Which of 16 crystals of space group I2_12_12_1 has a volume per atom of 22.32 Å³, within 0.50 Å³? We compute the volume per atom one candidate at a time with PET-OMAD-S in UPET 0.3.1.

The mean atomic mass is already known for all candidates:

```
candidate	mean atomic mass (u)
SiGePbN4	52.0
HfSnS4	70.9
BeGeTeC	55.3
MgCdSeS	61.9
AlGaBiAs	95.2
SiGeSnN4	39.4
ZnSnAsP	72.5
GeSeS	61.2
ZnPbAsP	94.6
HfSiGeN4	47.9
CdAsP	72.8
GaCuTeS	73.2
AlAgSeS	61.5
ZnGeAsP	61.0
ZrTaV4	79.3
ZnSiAsP	49.8
```

The choice is guided by earlier results for crystals of space group I2_12_12_1: where the mean atomic mass is higher, the volume per atom is mostly larger.

We start with CdAsP, which gives 23.18 Å³. Above the target, hence ZnSnAsP next, whose mean atomic mass of 72.5 u is lower. Result: 23.60 Å³. ZnSnAsP took the value further from the target despite its mean atomic mass, so the rule of thumb has limits here. We continue. Since the value is too high, we pick HfSnS4 with its lower mean atomic mass (70.9 u) and obtain 23.97 Å³. The result for HfSnS4 went against the expected trend, so factors besides the mean atomic mass matter. The search goes on. Since the value is too high, we pick AlAgSeS with its lower mean atomic mass (61.5 u) and obtain 22.27 Å³. That matches 22.32 Å³ within tolerance, and this crystal is the one looked for, found after four runs.